Using UPET 0.3.1 with PET-OMAD-S, the maximum zone-centre phonon frequency without LO shift is calculated for one candidate at a time, to find which of 8 crystals with the rutile structure has a value of 129 cm⁻¹, within 20 cm⁻¹. For each candidate, the volume per atom has been calculated before, and the values are given in the table below.

<table>
<tr><th>candidate</th><th>volume per atom (Å³)</th></tr>
<tr><td>RhO2</td><td>10.3</td></tr>
<tr><td>NbO2</td><td>11.7</td></tr>
<tr><td>CaBr2</td><td>32.7</td></tr>
<tr><td>RhSe2</td><td>20.1</td></tr>
<tr><td>SnBr2</td><td>35.4</td></tr>
<tr><td>VO2</td><td>9.5</td></tr>
<tr><td>RhS2</td><td>17.1</td></tr>
<tr><td>TiO2</td><td>10.3</td></tr>
</table>

Among crystals with the rutile structure, the maximum zone-centre phonon frequency without LO shift has mostly been found to decrease as the volume per atom becomes larger in earlier results, so this helped decide which candidate to try next. NbO2 is calculated first, with a result of 650 cm⁻¹. Since the result is above the target, a crystal with a larger volume per atom is chosen next. This is CaBr2, whose volume per atom is 32.7 Å³, and it gives 205 cm⁻¹. The result lies above the target, so SnBr2 is tried next, as its volume per atom is larger (35.4 Å³). It gives 141 cm⁻¹. The result is within the tolerance, which means this crystal is the answer, found after three runs.